## Identification of a crystal of prescribed band gap among crystals of three elements

Which of 13 crystals of three elements has a band gap of 0.45 eV, within 0.04 eV? The band gap is calculated with PBE+D3 in SIESTA, one candidate at a time. The calculations were performed on structures previously relaxed at the PBE+D3(BJ) level.

The following table gives the mean atomic mass, already known, for every candidate.

| candidate | mean atomic mass (u) |
|---|---|
| GaIn3S4 (Cm) | 68 |
| SiGeP2 (Cm) | 41 |
| GaInSe2 (Cm) | 86 |
| Bi3SbTe6 (R3m) | 151 |
| AlInS3 (Cm) | 48 |
| Al8Se5S3 (Pm) | 44 |
| AlB3As4 (Imm2) | 45 |
| Ga5In3Se8 (Cm) | 83 |
| Ga3InS4 (P3m1) | 57 |
| Sb2Te2S (R3m) | 106 |
| Ga3InTe4 (P3m1) | 104 |
| AlB5N6 (P-62m) | 14 |
| Ga3InSe4 (P3m1) | 80 |

In earlier results for crystals of three elements, the mean atomic mass and the band gap mostly change in opposite directions: a higher mean atomic mass is accompanied by a smaller band gap. The choice of candidates follows this trend. The first candidate is Al8Se5S3, and its band gap comes out as 1.17 eV. Since the result is too high, a higher mean atomic mass is required. The candidate GaIn3S4 (68 u) gives 0.90 eV. A straight line through the last two results puts the target at a mean atomic mass of about 108 u. Of the remaining candidates, Sb2Te2S comes nearest (106 u) and gives 0.43 eV. The crystal looked for is thus identified, its result matching the target of 0.45 eV.